This section determines the shear strain between [110] and [001] for which the band gap of AlBP2 (P-4m2) is 0.567 eV within 0.008 eV. All runs use PBE+rVV10L in VASP 6.6.1. Structural relaxation had been carried out beforehand with PBEsol. Runs are available at 0, +1.5, +3 and +4.5 % and at no intermediate or further settings.

Starting at 0 %, the calculated value is 0.585 eV.

With the first run at the edge of the range giving too high a value, the search could only move in one direction. +1.5 % was therefore used next and gave 0.566 eV.

This meets the target within the tolerance. The search stops here, with two runs made in total.